Problem: at which pressure does the band gap of CdPbTeSe (R3m) reach 0.33 eV, within 0.01 eV? I answer this with HSE06 calculations in PySCF. The geometries come from a prior relaxation with r2SCAN. Runs are only possible at 0, 1.5, 3, 4.5 and 6 GPa.

I start at 0 GPa, which gives 0.43 eV. Starting from the extreme setting gave a value that is too high, so I move inward to 1.5 GPa. The result is 0.38 eV. I draw a straight line through the last two results. It meets the target near 3.0 GPa, so I run at 3 GPa, the closest setting, and get 0.33 eV. This satisfies the tolerance, so no further run is needed.

All runs from the steps above are listed below in the order I made them.

| pressure (GPa) | band gap (eV) |
|---|---|
| 0 | 0.43 |
| 1.5 | 0.38 |
| 3 | 0.33 |